**Adjusting biaxial strain in the (0001) plane to reach a set band gap for BeCdSeS (P3m1)**

At which biaxial strain in the (0001) plane does the band gap of BeCdSeS (P3m1) come to 2.37 eV, within 0.02 eV? This is determined by calculations with PBE0@PBE in GPAW 26.7.0. Prior to these calculations, all structures had been relaxed with PBEsol. No settings other than -2.25, -1.5, -0.75 and 0 % can be run.

The first run, at 0 %, gives 2.68 eV. Setting -0.75 % was chosen next. The first run, at the end of the available range, had given a value above the target, which leaves only settings on one side. The run with -0.75 % gives 2.59 eV. A straight line through the last two runs reaches the target at about -2.58 %. The nearest available setting, -2.25 %, gives 2.37 eV. This agrees with the target within tolerance, which ends the search.

The table below lists all runs described above, in the order in which they were made.

```
strain (%),band gap (eV)
0,2.68
-0.75,2.59
-2.25,2.37
```